The following runs, performed with r2SCAN in the unnamed code, seek the pressure that brings the lattice parameter a of ZnAu (CsCl type) to 3.11 Å, with a tolerance of 0.01 Å. Calculations are available only at the following settings: 0, 5, 10 and 20 GPa.

Starting at 0 GPa, the value obtained is 3.15 Å. So far the result is too high. It is known that pressure usually shortens the lattice parameters. The search therefore moves to 5 GPa, which yields 3.11 Å. The deviation from the target is within the tolerance, and the search stops here.